Using the biaxial strain in the (0001) plane to bring the in-plane stress of AgPtRu2 (P3m1) to a chosen value

We wanted to find the biaxial strain in the (0001) plane at which AgPtRu2 (P3m1) had an in-plane stress of -17.9 GPa, give or take 1.0 GPa. For that we ran PET-MAD-S 1.6 in UPET 0.3.1. Only the settings -3, -1.5, +1.5 and +3 % are admissible for the calculations.

The first run, at +3 %, gave 12.1 GPa. Since more stretching needs more tensile stress, and our value was too high, we went to +1.5 % next. It came out at 6.9 GPa. The last change helped but fell short, so the next run went further, at -1.5 %, and gave -8.0 GPa. Joining the last two results with a straight line pointed to about -3.5 % for the target. The run at -3 %, the nearest available setting, gave -17.8 GPa. The run at -3 % gave -17.8 GPa, which met the target of -17.9 GPa. In all we had made four runs.